## Share of Al replaced by In as a means of setting the mean nearest-neighbour distance of AlCuO2 (R-3m)

Using VASP with PBEsol, we determine the share of Al replaced by In at which the mean nearest-neighbour distance of AlCuO2 (R-3m) comes to 1.8788 Å, allowing a tolerance of 0.0030 Å. Runs are limited to 0, 33.3, 66.7 and 100 %, and no intermediate settings are available.

At 100 %, the starting point, the result is 1.9147 Å. At the extreme setting used first, the value was too high. Settings on one side are therefore the only ones left, and 66.7 % was tried next. It gave 1.8994 Å. The last two results define a straight line that meets the target at about 22 %. At 33.3 %, the nearest setting available, the value is 1.8850 Å. Since the last step moved toward the target but fell short, the next setting is 0 %, further along. The result is 1.8687 Å. No setting meets the tolerance. The target of 1.8788 Å lies between the results for the neighbouring settings 0 % and 33.3 %, but neither is close enough. The closer of the two is 33.3 %, with 1.8850 Å, and a straight line between the two results reaches the target at about 21 %.